**Electronic permittivity across a set of crystals of three elements**

We search 17 crystals of three elements for an electronic permittivity of 3.14, within 0.20, calculating one candidate at a time with PBE in VASP 6.6.1. For each candidate, the band gap from earlier calculations is given in the table.

| candidate | band gap (eV) |
|---|---|
| HfTiO4 (I4_1/a) | 3.18 |
| CsSrI3 (cubic perovskite) | 3.61 |
| Ag4BrCl3 (Pm-3m) | 0.70 |
| BaSb2O6 (P-31m) | 2.85 |
| Li2PdO2 (Immm) | 1.14 |
| Na8S3O (Pm-3m) | 2.03 |
| HfSi3O8 (P3) | 5.01 |
| BaCaO2 (P4/mmm) | 2.15 |
| Tl3SbS3 (R3m) | 1.58 |
| Na2ZnO2 (Ibam) | 1.40 |
| YAgO2 (R-3m) | 1.11 |
| TaSbO5 (Amm2) | 1.01 |
| Ca4PdO6 (R-3c) | 1.79 |
| Ca2SnO4 (Pbam) | 2.71 |
| ZrSn3O8 (I-42m) | 1.70 |
| ZrCoAs (half-Heusler) | 1.21 |
| RbNaH2 (P4/mmm) | 2.08 |

Since earlier results for crystals of three elements mostly pair a larger band gap with a lower electronic permittivity, the candidates are chosen accordingly. For the first candidate, Ca4PdO6, the electronic permittivity comes out as 5.11. This is too high, so a crystal with a larger band gap is next: BaCaO2, with a band gap of 2.15 eV. It gives 4.11. Joining the last two results by a straight line gives about 2.50 eV as the band gap for the target. Ca2SnO4, with 2.71 eV, is nearest among those left and gives 3.96. This lies above the target. With its larger band gap of 2.85 eV, BaSb2O6 is calculated next and gives 3.46. Being above the target, this calls for a larger band gap. HfTiO4, at 3.18 eV, gives 5.76. Against the rule of thumb, the value for HfTiO4 departs from the target. The band gap is therefore only a partial guide, and the search continues. Being above the target, this calls for a larger band gap. CsSrI3, at 3.61 eV, gives 3.09. The crystal matches the target value 3.14 within the tolerance, which ends the search.